# A target elastic constant C11 among crystals of two elements

This search runs through 10 crystals of two elements one by one. It stops at an elastic constant C11 of 66.5 GPa, within 10.0 GPa. All calculations use PET-OMat-S in UPET.

Known values of the mean nearest-neighbour distance, from earlier calculations, are as follows:

| candidate | mean nearest-neighbour distance (Å) |
|---|---|
| V2W (I4/mmm) | 2.6438 |
| Ni2Pd (P6_3/mmc) | 2.4470 |
| BaTe (rock salt) | 3.5454 |
| InRh (CsCl type) | 2.8040 |
| ZrZn (CsCl type) | 2.8926 |
| NiRu2 (P-62m) | 2.5942 |
| Al3Rh (P-6m2) | 2.6131 |
| SrPd2 (cubic Laves) | 2.9672 |
| Be12Pt (I4/mmm) | 2.1490 |
| Ni8W (I4/mmm) | 2.5078 |

For crystals of two elements, mean nearest-neighbour distance and elastic constant C11 tend to move in opposite directions. Earlier results show a larger mean nearest-neighbour distance mostly paired with a lower elastic constant C11. This steers the choice.

First up: NiRu2, with a calculated elastic constant C11 of 419.2 GPa.

The result exceeds the target. So the search moves to a larger mean nearest-neighbour distance, picking BaTe (3.5454 Å). The result is 65.5 GPa.

BaTe gives 65.5 GPa. This meets the target, after two runs.